The question is: what biaxial strain in the (001) plane brings the volume per atom of PbS (rock salt) to 26.654 Å³, to within 0.070 Å³? The calculations use PET-OMat-S in UPET. The available settings are -1.5, -0.75, 0, +0.75 and +1.5 %. Values between them cannot be run.

The first setting tried is 0 %, which gives 27.046 Å³. At this point the result is too high. It is known that stretching a crystal usually gives it more volume. Applying this, the next setting is −1.5 %, and the run gives 26.336 Å³. The linear estimate from the last two runs is about −0.83 %. At −0.75 %, the nearest available setting, the result is 26.686 Å³. This result is within the tolerance, and the search ends after three runs.